# Controlling the volume per atom of GaInGe2Te5 (P3m1) through the biaxial strain in the (0001) plane

To locate the biaxial strain in the (0001) plane giving a volume per atom of 27.94 Å³ (within 0.05 Å³) for GaInGe2Te5 (P3m1), a series of rev-vdW-DF2 calculations was run in VASP. The grid of settings comprised -2, -1, 0, +1 and +2 % only.

At +1 %, the initial calculation yielded 28.46 Å³.

The result was too high. It is known that stretching a crystal usually gives it more volume. The search therefore moved to -1 %, and this run gave 27.97 Å³.

This lay close enough to the target of 27.94 Å³, and the search stopped after two runs.